## Matching a required band gap within crystals of space group R-3c

This section searches 12 crystals of space group R-3c for a band gap of 3.8 eV ± 0.2 eV. Calculations use r2SCAN in GPAW 26.7.0, one candidate at a time.

The mean nearest-neighbour distance of each candidate is known from earlier calculations:

```
candidate	mean nearest-neighbour distance (Å)
LaNiO3	2.0362
NbCu5	2.5545
LiTaO3	1.9832
ZnSiO3	1.6932
InBr3	2.7091
AlBiO3	2.0085
CdCO3	1.4894
CaSiO3	1.7375
YAlO3	1.9616
TeSe3	2.8210
AlF3	1.8107
TaCu5	2.5593
```

Earlier results for crystals of space group R-3c show that those with a larger mean nearest-neighbour distance mostly have a smaller band gap. This guides the choice of candidates.

For NbCu5, the first candidate, the calculation gives 0.0 eV. Too low. Next candidate with a smaller mean nearest-neighbour distance: YAlO3 (1.9616 Å), result 5.7 eV. Linear estimate from the last two results: mean nearest-neighbour distance ≈ 2.1592 Å. Nearest remaining candidate: LaNiO3 (2.0362 Å), result 0.0 eV. Since the value is below the target, LiTaO3 is chosen for its smaller mean nearest-neighbour distance (1.9832 Å). Result: 3.8 eV. This crystal is the one that was looked for.